Calculations with optB88-vdW in SIESTA are used to locate the biaxial strain in the (001) plane at which the density of AgGaS2 (I-42d) equals 4.554 g/cm³ to within 0.009 g/cm³. Runs are available only at -4.5, -3, -1.5 and 0 %.

Run 1 at -3 %: 4.524 g/cm³.

Because stretching a crystal usually lowers its density, a value that is too low calls for a move toward -4.5 %. That run gives 4.570 g/cm³. Between the adjacent settings -4.5 % and -3 % the result crosses 4.554 g/cm³, yet neither run is within the tolerance. Of the two, -4.5 % is closer, giving 4.570 g/cm³. A linear estimate puts the crossing at about -4.0 %.